I looked for the biaxial strain in the (001) plane at which the volume per atom of SnPb3O4 (I4mm) reaches 19.68 Å³, within 0.03 Å³, by calculating it with rev-vdW-DF2 in VASP. Only -2.4, -1.2, 0, +1.2 and +2.4 % can be used as settings.

The first run, at +2.4 %, gives 20.04 Å³.

The value so far is too high. Since stretching a crystal usually gives it more volume, I moved to 0 %, which gave 19.80 Å³.

Drawing a straight line through the two most recent results puts the target at roughly −1.2 %. The nearest setting I can use is −1.2 %. It gives 19.67 Å³.

The value is within the tolerance, so the search was complete after three runs.

Below, each run mentioned in the text appears in the order in which I performed it.

\begin{tabular}{lr}
\hline
strain (\%) & volume per atom (Å³) \\
\hline
2.4 & 20.04 \\
0 & 19.80 \\
-1.2 & 19.67 \\
\hline
\end{tabular}